WC calculations in SIESTA 5.4.2 are run one candidate at a time to find which of 10 crystals that contain ruthenium has a net spin moment per atom of 0.333 μB, within 0.030 μB. Before these calculations, all structures were relaxed with PBE.

For the candidates, earlier calculations provide the density of states near the Fermi level listed here.

```
candidate   structure  DOS within 0.2 eV of the Fermi level (states/eV per atom)
Al2CoCuRu2       Cmmm                                                       0.83
AlInCo4Ru2       R-3m                                                       0.71
Sr2ZrRuO6        C2/m                                                       0.27
CoAg2Ru       Heusler                                                       1.17
TiRuO4           Cmmm                                                       0.58
SrRu2PbO6       I-42m                                                       0.53
Co3Cu5Ru2       P-6m2                                                       0.83
Ba2ZrRuO6       Fm-3m                                                       0.27
MnRu3            Cmmm                                                       1.77
NaRu2BiO6          R3                                                       0.53
```

For crystals that contain ruthenium, earlier results indicate that the net spin moment per atom is mostly larger where the density of states near the Fermi level is higher, which informs the choice of candidate. The first candidate is Sr2ZrRuO6, with a net spin moment per atom of 0.197 μB. Too low. Next comes SrRu2PbO6, whose density of states near the Fermi level is higher at 0.53 states/eV per atom, and it gives 0.339 μB. This meets the target: SrRu2PbO6 gives 0.339 μB, after two runs.